Exercise: at which strain along [110] under uniaxial stress does the transverse strain of LaFeSi (P4/nmm) reach -0.15 %, within 0.03 %? We answer this with PBEsol calculations in the unnamed plane-wave code. Consider only -1, -0.5, +0.5 and +1 %, since runs at any other setting are not possible here.

We begin at -0.5 % and obtain 0.12 %. With the value too high, the next setting is chosen on the side indicated by the fact that a crystal that is stretched in one direction usually shrinks across it. This is +1 %, and the result is -0.27 %. A linear estimate based on the last two runs gives about +0.54 %. At +0.5 %, the nearest available setting, the result is -0.14 %. This meets the target of -0.15 % within the tolerance. The search ends after three runs.